To find the biaxial strain in the (001) plane at which NaCl (rock salt) has a band gap of 5.064 eV (within 0.009 eV), I did a series of PBEsol runs with ABINIT. The calculations can only be run at -1.5, -0.75, 0, +0.75 and +1.5 %.

To begin with I did a run at 0 % and got 4.978 eV. That is below the target. To see which way the value moves, a second run was needed, and at -0.75 % it gave 5.018 eV. Going by a straight line through the two most recent runs, the target should lie near -1.61 %. I used the nearest available setting, -1.5 %, which gave 5.059 eV. That falls within the tolerance, so no further runs were needed.